The task was to set the pressure so that AgW (CsCl type) had a Fermi velocity of 3.862 ×10⁵ m/s, within 0.008 ×10⁵ m/s. Calculations with rev-vdW-DF2 in CP2K answered it. The available settings were 0, 2, 4 and 8 GPa. No others could be used.

At 0 GPa, the first run gave 3.802 ×10⁵ m/s. The first run had used the setting at one end of the range. Its result was too low. Only settings on one side were left. The next was 4 GPa. It gave 3.879 ×10⁵ m/s. One result at 0 GPa was on one side and one at 4 GPa on the other. We ran at 2 GPa, between them, and got 3.841 ×10⁵ m/s. We stopped here. The neighbours 2 GPa and 4 GPa gave results on either side of the target of 3.862 ×10⁵ m/s, but both fell outside the tolerance. The closer was 4 GPa, at 3.879 ×10⁵ m/s. Interpolating linearly between them gave roughly 3.1 GPa.